This search goes through 10 crystals that contain zinc one at a time, calculating the minimum direct gap with PBE+U in VASP, until one reaches 0.947 eV within 0.100 eV. The geometries used here come from an earlier relaxation with PBEsol.

Each candidate's mean atomic mass, already known, is given below.

| candidate | structure | mean atomic mass (u) |
|---|---|---|
| Rb2MgZnF6 | P4/mmm | 37.46 |
| Zn2SeS | Pmn2_1 | 60.45 |
| NaScZn4N4 | P2/m | 38.55 |
| MgSc4ZnSe8 | F-43m | 64.38 |
| ZnSiO3 | R-3 | 28.29 |
| ZnGa2Se4 | Ama2 | 74.39 |
| ZnS | P6_3mc | 48.72 |
| ZnBe3Se2S2 | R3m | 39.31 |
| Mg3Zn2O5 | C2/m | 28.37 |
| TiZnO3 | R-3 | 32.25 |

Going by earlier results for crystals that contain zinc, candidates with a higher mean atomic mass should mostly have a smaller minimum direct gap, so the choice is made on that basis. The first candidate is Zn2SeS, with a minimum direct gap of 1.928 eV. That is too high, so next is a crystal with a higher mean atomic mass: ZnGa2Se4, at 74.39 u. It gives 0.921 eV. This meets the target of 0.947 eV, so it is the crystal in question.